Using share of P replaced by As to adjust the mean nearest-neighbour distance of AlGa3P4 (P-43m)

For AlGa3P4 (P-43m), the mean nearest-neighbour distance depends on the share of P replaced by As. We look for the setting that gives 2.398 Å, within 0.003 Å, using r2SCAN+D3(BJ) in GPAW. The choice is restricted. Runs are possible at 0, 25, 50, 75 and 100 %, and not at values in between.

The search begins at 25 %, and this run gives 2.375 Å.

That is too low. One run does not show which way to go, so a second run follows at 75 %. It gives 2.404 Å.

The runs at 25 % and 75 % bracket the target. A run at 50 %, which lies between them, gives 2.389 Å.

No setting gives a result within the tolerance. The target, 2.398 Å, lies between the results for the neighbours 50 % and 75 %. The closer of these is 75 %, at 2.404 Å. If we interpolate linearly, the target would be reached at about 65 %.